### A search among crystals with the rutile structure for a specified minimum direct gap

The aim is to find, among 10 crystals with the rutile structure, a crystal whose minimum direct gap is 6.0 eV to within 0.2 eV. Candidates are calculated one after another using HSE06 in the unnamed plane-wave code. The structures used here are those obtained from an earlier relaxation with PBE. The candidates and their mean atomic mass, which is already known, are given below.

```
candidate  mean atomic mass (u)
SiO2                      20.03
SnI2                     124.17
HfO2                      70.16
GeI2                     108.81
SnO2                      50.24
MnF2                      30.98
GeO2                      34.88
PbI2                     153.67
FeF2                      31.28
TiO2                      26.62
```

In earlier results for crystals with the rutile structure, the mean atomic mass and the minimum direct gap mostly move in opposite directions, so that a higher mean atomic mass tends to accompany a smaller minimum direct gap. This informs the choice of candidate. GeI2 is calculated first. Its minimum direct gap is 2.2 eV. The result is too low, so a crystal with a lower mean atomic mass is taken next: TiO2, with a mean atomic mass of 26.62 u. It gives 3.3 eV. Being too low, the last result points to a lower mean atomic mass. SiO2, with 20.03 u, is calculated next and gives 7.1 eV. For the target of 6.0 eV, the mean atomic mass should lie between 20.03 u and 26.62 u, according to the results obtained and the rule applied throughout the search. No untried candidate falls within that window, and the search therefore ends here without a result. The closest value, 7.1 eV, was found for SiO2.